Finding the share of In replaced by Ga at which In2O3 (R-3c) reaches a target electronic permittivity

This section seeks the share of In replaced by Ga that brings the electronic permittivity of In2O3 (R-3c) to 4.80, within 0.03. The calculations are done with PBEsol in VASP 6.6.1. Within this work, runs are possible at 25, 50, 75 and 100 % and at no other settings.

A first run is made at 75 % and gives 4.59.
One run does not reveal in which direction a higher value lies, so a second run is made at 25 %. The result is 4.99.
Linear estimation from the last two runs gives about 49 %. Of the available settings, 50 % lies nearest, and it yields 4.80.
Since this result is close enough to the target of 4.80, the search ends.